To find the biaxial strain in the (0001) plane at which GaIn2N3 (P3m1) has a volume per atom of 14.333 Å³ (within 0.050 Å³), I ran PET-OMat-S calculations in UPET 0.3.1. Calculations can only be done at -4.5, -3, -1.5 and 0 %.

The first run is at 0 % and gives 14.648 Å³.

So far the value is too high. The next setting follows from the fact that stretching a crystal usually gives it more volume, which points to -1.5 %. Its result is 14.337 Å³. That result is within the tolerance of the target, which ends the search.